Among 10 crystals of two elements, find one with an isotopically pure lattice thermal conductivity at 300 K of 69 W/(m K) to within 10 W/(m K). Each candidate needs its own PET-MAD-S 1.6 calculation in UPET. We start from known values. Earlier calculations give the transverse speed of sound listed here for each candidate.

| candidate | structure | transverse speed of sound (km/s) |
|---|---|---|
| SiGe | zinc blende | 3.48 |
| MgO | zinc blende | 4.24 |
| FeSi | P2_13 | 4.54 |
| Si3Ge | P-4m2 | 4.08 |
| GeTe | R3m | 2.02 |
| RuSi | P2_13 | 2.92 |
| TiO2 | I4_1/amd | 3.66 |
| AuP2 | P2_1/c | 2.21 |
| SiC | wurtzite | 7.31 |
| AlN | zinc blende | 6.37 |

Earlier work on crystals of two elements helps here. In those crystals, the isotopically pure lattice thermal conductivity at 300 K mostly rises as the transverse speed of sound rises. So we pick candidates accordingly. Start with TiO2. The calculated isotopically pure lattice thermal conductivity at 300 K is 9 W/(m K). That is too low. So we pick a crystal with a higher transverse speed of sound: MgO, whose transverse speed of sound is 4.24 km/s. It gives 125 W/(m K). A straight line through the last two results puts the target at a transverse speed of sound of about 3.96 km/s. Of the candidates left, Si3Ge comes nearest, at 4.08 km/s, and it gave 94 W/(m K). No match, then. The transverse speed of sound of the wanted crystal ought to lie between 3.66 km/s and 4.08 km/s. That follows from the results and from the rule that guided the search. Yet none of the remaining candidates has a transverse speed of sound in that range. The best result was for Si3Ge: 94 W/(m K).